This workflow looks for the biaxial strain in the (0001) plane that brings the mean nearest-neighbour distance of InSb (wurtzite) to 2.8134 Å, allowing a deviation of 0.0010 Å, and answers the question with PBEsol calculations in VASP 6.6.1. Calculations are limited to a fixed set of settings, namely -1.5, -1, -0.5 and 0 %.

At 0 %, the starting point, the result is 2.8216 Å.

The latest result is too high. The next setting is taken from the side indicated by the fact that stretching a crystal usually moves its atoms apart, so the search proceeds to -0.5 %, where the value is 2.8133 Å.

After two runs, the setting -0.5 % gives 2.8133 Å, close enough to 2.8134 Å to end the search.

An interpolation between the calculated points places the exact value of 2.8134 Å at about -0.494 %.